## Which share of Te replaced by Se gives GaTlTe2 (I4/mcm) the maximum zone-centre vibration frequency we want

What share of Te replaced by Se puts the maximum zone-centre vibration frequency of GaTlTe2 (I4/mcm) at 258.94 cm⁻¹? Within 2.00 cm⁻¹ is good enough. We try settings one by one with PBEsol in the unnamed code. The choices are 0, 25, 50, 75 and 100 %. Those are the only settings we can run.

Start with 100 %. It comes out at 268.15 cm⁻¹. The first run used the extreme setting. Its value came out too high. That leaves one direction. We try 75 % and get 258.67 cm⁻¹. Close enough to 258.94 cm⁻¹. We can stop. Interpolated between the runs, the setting for exactly 258.94 cm⁻¹ is about 75.7 %.